The question here is the pressure at which the product of resistivity and mean free path of Sn (I4_1/amd) comes to 8.07 ×10⁻¹⁶ Ω m², within 0.01 ×10⁻¹⁶ Ω m². It is answered by calculations with PBEsol in VASP. Calculations can be done at 0, 1, 2 and 3 GPa and at no other setting.

A first calculation at 0 GPa yields 8.22 ×10⁻¹⁶ Ω m². A value that is too high at the outermost setting leaves a single direction open. The search therefore continues with 2 GPa and obtains 8.07 ×10⁻¹⁶ Ω m². This agrees with 8.07 ×10⁻¹⁶ Ω m² to within the tolerance, and the search is complete.